## Finding a crystal with a chosen maximum zone-centre phonon frequency without LO shift among crystals of space group R3m

The question is which of 12 crystals of space group R3m has a maximum zone-centre phonon frequency without LO shift of 356.2 cm⁻¹, within 20.0 cm⁻¹. The maximum zone-centre phonon frequency without LO shift is calculated with PET-OMat-S in UPET, one candidate at a time.

The mean atomic mass is already known for every candidate, as listed below.

```
candidate   mean atomic mass (u)
Cd4Te2SeS                    102
Al3Fe3S4O4                    31
Co2IrRuSi8                    53
Ga4InN5                       46
Cu2IBr                        83
AlIn4Sb2N3                    77
Hg5TeSe2S2                   135
Ta2AlC                       100
GaB3As2N2                     35
Zn2AuPdGe2                    97
Zn4CdSe3S2                    67
CuBiSe2                      108
```

A rule of thumb from earlier work on crystals of space group R3m: where the mean atomic mass is higher, the maximum zone-centre phonon frequency without LO shift is mostly lower. This guides the choice here.

For Zn4CdSe3S2, the first one tried, the maximum zone-centre phonon frequency without LO shift is 315.1 cm⁻¹. We are below the target, so I chose Co2IrRuSi8, which has a lower mean atomic mass (53 u). The calculation gives 351.8 cm⁻¹. So this crystal is the one, found after two runs.